Screening of sheets that contain indium by energy above the bulk

A crystal with an energy above the bulk of 0.227 J/m², to within 0.002 J/m², is to be found among 11 sheets that contain indium. Each candidate is calculated in turn with PBE+D3(BJ) in GPAW 26.7.0.

The mean nearest-neighbour distance of each candidate, known from earlier calculations, is listed in the following table.

```json
[
  {"candidate": "GaInTe2", "form": "single layer", "mean nearest-neighbour distance (Å)": 2.691},
  {"candidate": "GaIn2Se3", "form": "2 layers", "mean nearest-neighbour distance (Å)": 2.561},
  {"candidate": "InBi2SbTe6", "form": "2 layers", "mean nearest-neighbour distance (Å)": 3.016},
  {"candidate": "GaInTeSe", "form": "4 layers", "mean nearest-neighbour distance (Å)": 2.635},
  {"candidate": "InBrO", "form": "2 layers", "mean nearest-neighbour distance (Å)": 2.329},
  {"candidate": "Ga3In3Te2Se4", "form": "2 layers", "mean nearest-neighbour distance (Å)": 2.568},
  {"candidate": "In3Se2S", "form": "2 layers", "mean nearest-neighbour distance (Å)": 2.594},
  {"candidate": "In6Se5S", "form": "single layer", "mean nearest-neighbour distance (Å)": 2.625},
  {"candidate": "GaInS2", "form": "single layer", "mean nearest-neighbour distance (Å)": 2.448},
  {"candidate": "GaIn2S4", "form": "2 layers", "mean nearest-neighbour distance (Å)": 2.459},
  {"candidate": "Ga4In2Se3S3", "form": "2 layers", "mean nearest-neighbour distance (Å)": 2.432}
]
```

The choice was guided by earlier results for sheets that contain indium, in which the energy above the bulk is mostly higher where the mean nearest-neighbour distance is larger.

1. The first candidate is InBi2SbTe6, and its energy above the bulk comes out as 0.461 J/m².
2. Since the value is too high, a candidate with a smaller mean nearest-neighbour distance is chosen. InBrO (2.329 Å) gives 0.226 J/m².

The target 0.227 J/m² is thereby met, so this crystal was taken as the one looked for.